The target is a density of 4.874 g/cm³ for NbAlO4 (P2_12_12), within 0.005 g/cm³. The corresponding biaxial strain in the (100) plane is located by a sequence of optPBE-vdW calculations in VASP. The set of settings at which runs are possible is limited to -1, -0.5, 0, +0.5 and +1 %.

The first run, at +1 %, gives 4.823 g/cm³. The current value is too low. It is known that stretching a crystal usually lowers its density. The search therefore moves to +0.5 %, which yields 4.847 g/cm³. A straight line through the last two runs reaches the target at about -0.06 %. The nearest available setting, 0 %, gives 4.872 g/cm³. This value meets the target of 4.874 g/cm³ within the tolerance, and no further run is needed.